## Searching crystals of space group Cm for a wanted minimum direct gap

Using HSEsol in VASP 6.6.1, I compute the minimum direct gap of one candidate after another among 10 crystals of space group Cm until one is at 0.32 eV to within 0.08 eV. Geometries: relaxed earlier with PBE+D3(BJ), then kept fixed for these calculations.

The mean atomic mass is already known for every candidate and is listed below.

```
candidate,mean atomic mass (u)
Bi3SbTe4Se2,141.70
BiSbTe3,142.71
Cd2SbPS6,56.99
Sn4Se3S5,72.67
GaIn3Se3S,85.39
AlInSe3,75.74
Sn3Se4S2,81.79
AlInS3,47.60
W2Mo2SeS7,71.91
Bi3SbTe6,151.43
```

Earlier results for crystals of space group Cm show that those with a higher mean atomic mass mostly have a smaller minimum direct gap. I use this to choose the next candidate.

Starting with AlInSe3, I get a minimum direct gap of 2.01 eV. To bring the value down I chose Bi3SbTe6, whose mean atomic mass of 151.43 u is higher. Its result is 0.39 eV. Good enough: this crystal meets the target, and it took two runs.